The strain along [010] under uniaxial stress required for a chosen band gap in Mg3Zn5Se4S4 (Pm)

The problem is to find the strain along [010] under uniaxial stress at which the band gap of Mg3Zn5Se4S4 (Pm) reaches 1.822 eV, within 0.005 eV. Calculations with PBE+D3 in CP2K are used to answer it. Before these calculations, the structures were relaxed with a different method, PBEsol. Runs may be carried out at -1.5, -0.75, 0, +0.75 and +1.5 %, and at no other settings.

Starting at 0 %, we obtain 1.875 eV. The result lies above the target. To learn in which direction to move, we make a second run at -1.5 % and obtain 1.822 eV. This value is close enough to 1.822 eV, and the search is complete after two runs.